### A target transverse speed of sound among crystals of space group P3m1

Which of 12 crystals of space group P3m1 has a transverse speed of sound of 2.692 km/s, within 0.100 km/s? We calculate the transverse speed of sound for one candidate at a time, with PBEsol in the unnamed plane-wave code.

For all candidates the mean atomic mass is known in advance. Here it is:

| candidate | mean atomic mass (u) |
|---|---|
| Al2GaB3N6 | 20.0 |
| InAu2Pd | 153.8 |
| Ga3SbAsP | 72.8 |
| AlWCN | 59.2 |
| CuAgRhIr | 116.6 |
| B3AsPN | 25.4 |
| WGeC2 | 70.1 |
| Zn3CdTe3Se | 96.3 |
| Zn5CdTe5S | 92.4 |
| Rb2KTa3O9 | 59.8 |
| CuAgIrRu | 116.2 |
| MgGeN2 | 31.2 |

The choice follows a trend from earlier results for crystals of space group P3m1: a higher mean atomic mass mostly comes with a lower transverse speed of sound. CuAgIrRu goes first. It gives 2.542 km/s. Too low. Zn3CdTe3Se has a lower mean atomic mass, 96.3 u. Its result is 1.889 km/s. Here the guide does not hold. Zn3CdTe3Se moves away from the target, so the mean atomic mass is not the whole story. We go on. We need a higher value, so we move to a lower mean atomic mass. Ga3SbAsP has 72.8 u and gives 2.755 km/s. This is within the tolerance of the target, and the search stops after three runs.